Aim: find the pressure at which AlGaIn2P4 (R3m) has a lattice parameter a of 3.9540 Å, within 0.0030 Å, using PBEsol in VASP. Runs are possible only at 0, 1, 2 and 3 GPa.

First run at 0 GPa: 4.0057 Å.
The current result is too high. This points to 2 GPa, because pressure usually shortens the lattice parameters, and the run at 2 GPa gives 3.9713 Å.
From the last two runs, a straight line points to about 3.0 GPa. Running at the nearest setting, 3 GPa, gives 3.9554 Å.
That is close enough to the target of 3.9540 Å, and the search stops after three runs.